The aim is to find, among 8 crystals that contain nitrogen, one with a transverse speed of sound of 3.5 km/s, within 0.1 km/s. Candidates are calculated one at a time with PBEsol in VASP 6.6.1. Earlier calculations give the volume per atom for each candidate, as listed below.

```
candidate  structure  volume per atom (Å³)
Sc3Ga5N8       I-4m2                12.445
MgSiN2          P3m1                10.867
Y2AlInN4        P3m1                15.379
SrTaNO2         P4mm                13.294
Ti3CN2         P-3m1                 9.504
GaN             R-3m                11.863
Sr6BiSbN2      Fm-3m                27.486
Al2InAsN2      I-4m2                15.618
```

The choice is guided by earlier results for crystals that contain nitrogen: those with a larger volume per atom mostly have a lower transverse speed of sound.

1. For the first candidate, Al2InAsN2, the result is 3.2 km/s.
2. Too low. Next comes SrTaNO2, whose volume per atom is smaller at 13.294 Å³, and it gives 3.4 km/s.

Here the result falls within the tolerance, identifying this crystal as the one looked for.